A crystal with a band gap of 3.299 eV, within a tolerance of 0.200 eV, is sought among 10 crystals of space group I-4. Calculations are performed one crystal at a time, with PBEsol in VASP. Values of mean nearest-neighbour distance from earlier calculations are given for all candidates in the following table.

```
candidate,mean nearest-neighbour distance (Å)
GaInSb2N4,2.0758
NaLiAsPN4,1.8212
CdCuAgSiTe4,2.6013
MgAg2SiO4,1.8597
Al2AsPO8,1.6361
ZnCuAgSnTe4,2.6089
TiZnCdSe4,2.4407
YTaSi2O8,1.7409
SiSnS4,2.1791
CaMgMo2Se8,2.4181
```

Among crystals of space group I-4, a larger mean nearest-neighbour distance has mostly been found together with a smaller band gap in earlier results, and the search is guided accordingly.

Starting with CdCuAgSiTe4, a value of 0.265 eV was obtained.

Being below the target, the result points to a smaller mean nearest-neighbour distance. For GaInSb2N4 (mean nearest-neighbour distance 2.0758 Å), the calculation gave 0.000 eV.

Against the expected trend, GaInSb2N4 moved the value further from the target. Factors other than the mean nearest-neighbour distance therefore play a part, and the search goes on. As the last result is too low, Al2AsPO8, with a smaller mean nearest-neighbour distance (1.6361 Å), was calculated next and gave 4.624 eV.

A linear estimate from the last two points places the target near a mean nearest-neighbour distance of 1.7621 Å. The closest remaining candidate is YTaSi2O8, at 1.7409 Å, which yielded 3.422 eV.

This is within the tolerance of the target, so this crystal is the one sought, and the search was ended after four runs.